Which strain along [1-100] under uniaxial stress gives ZrWMo4N6 (P3m1) the density we want?

Using PBEsol in VASP, I look for the strain along [1-100] under uniaxial stress at which the density of ZrWMo4N6 (P3m1) equals 10.04 g/cm³, within 0.02 g/cm³. Runs are available at -3, -1.5, 0, +1.5 and +3 % and at no other setting.

I begin with -1.5 %, which yields 10.20 g/cm³. The value so far is too high. Since stretching a crystal usually lowers its density, I know which side to search on, and I try 0 % next. It gives 10.12 g/cm³. A straight line through the last two runs reaches the target at about +1.5 %. The nearest setting available is +1.5 %, and it gives 10.04 g/cm³. That is within the tolerance, which ends the search.